### A target volume per atom among crystals that contain gallium

Here the search runs over 13 crystals that contain gallium. The aim is a volume per atom of 11.09 Å³, within 0.80 Å³, and each candidate is calculated separately with rSCAN in VASP.

The following table lists the known mean atomic mass of every candidate.

```
candidate   structure  mean atomic mass (u)
Ga4SbAs3        P-43m                    78
GaHgSbTe          R3m                   130
Al2GaSbP2        Imm2                    51
Al3GaAs2P2        R3m                    45
BaZrGa2O6      P4/mmm                    46
AlGaBiP          Pmm2                    84
GaAlSb2           R3m                    85
GaInSb2         P-4m2                   107
LiGaAg2       Heusler                    73
Ga2TeS         P4/mmm                    75
GaBi        rock salt                   139
GaIn2           P-62m                   100
GaAlN2           P3m1                    31
```

Within crystals that contain gallium, earlier results show a higher mean atomic mass mostly paired with a larger volume per atom, and this is what guides the choice here.

1. First we calculate AlGaBiP, which gives 25.76 Å³.
2. The result lies above the target. We therefore turn to a crystal with a lower mean atomic mass, namely GaAlN2 (31 u), and obtain 10.87 Å³.

Its result lies within the tolerance of the target, so this is the crystal sought, found after two runs.